**Locating the biaxial strain in the (001) plane at which TiWO5 (Amm2) reaches a set mean nearest-neighbour distance**

The question for TiWO5 (Amm2) is which biaxial strain in the (001) plane gives a mean nearest-neighbour distance of 1.8999 Å within 0.0020 Å. Runs with PET-OMat-S in UPET 0.3.1 settle it. Calculations can be done at -3.6, -2.4, -1.2 and 0 % only, which sets the resolution of the answer.

The search begins at 0 %, which gives 1.9105 Å.

So far the result is too high. It is known that stretching a crystal usually moves its atoms apart. This points to -1.2 % as the next setting, which yields 1.9010 Å.

The result is close enough to 1.8999 Å, and no further runs are needed.